Tuning the mean nearest-neighbour distance of W2MoSi6 (C222) by shear strain between [001] and [010]

At which shear strain between [001] and [010] does the mean nearest-neighbour distance of W2MoSi6 (C222) come to 2.558 Å, within 0.001 Å? Calculations with PBEsol in GPAW are used to answer this. No runs can be made at settings other than 0, +1.5, +3 and +4.5 %.

Starting at +3 %, the result is 2.547 Å.

Since the result is too low and the direction of change is unknown from one point, a run at +1.5 % is added. It yields 2.554 Å.

Fitting a straight line to the last two results puts the target near +0.6 %. The run is made at 0 %, the nearest available setting, giving 2.558 Å.

With this result the target of 2.558 Å is met within the tolerance, after three runs in total.